Young's modulus of CdO (rock salt) as a function of share of Cd replaced by Mg

This section searches for the share of Cd replaced by Mg that gives CdO (rock salt) a Young's modulus of 184.4 GPa, with a tolerance of 9.0 GPa. All runs use PBEsol, as implemented in VASP. The available settings are limited to 0, 25, 50, 75 and 100 %.

The search begins at 0 %, with a result of 132.3 GPa.

The value from the first run, at the end of the range, is too low. The search therefore continues on the one remaining side with 50 %, which yields 182.8 GPa.

This meets the target of 184.4 GPa within the tolerance, and no further runs are needed.